We seek, among 12 crystals that contain yttrium, a crystal with a volume per atom of 25.7 Å³ to within 0.5 Å³. Each candidate is calculated in turn with r2SCAN, using the unnamed plane-wave code. The mean atomic mass is already known for every candidate and is listed in the table below.

```
candidate  structure  mean atomic mass (u)
Y4Se3           R-3m                 84.65
YSc2Cu3O6       C2/m                 38.79
YAlGaN3           Cm                 37.94
Y2S3            Pbcn                 54.80
YCu2Si2       I4/mmm                 54.43
YGaIn2O6       P-6m2                 48.43
YZrN2           R-3m                 52.04
Y5Si3Ge     P6_3/mcm                 66.82
Y4AlGaAs6       P3m1                 75.16
YAl3O6            Cm                 26.58
Y2AlN3        P6_3mc                 41.14
YRh2Si2       I4/mmm                 70.18
```

The candidates are chosen with a rule drawn from earlier results for crystals that contain yttrium, in which those with a higher mean atomic mass have mostly shown a larger volume per atom. We begin with YGaIn2O6, for which the calculation gives 13.1 Å³. Being too low, this points towards a higher mean atomic mass. The candidate Y4Se3, with a mean atomic mass of 84.65 u, gives 25.9 Å³. That agrees with 25.7 Å³ within the tolerance, so this crystal is the one we were looking for.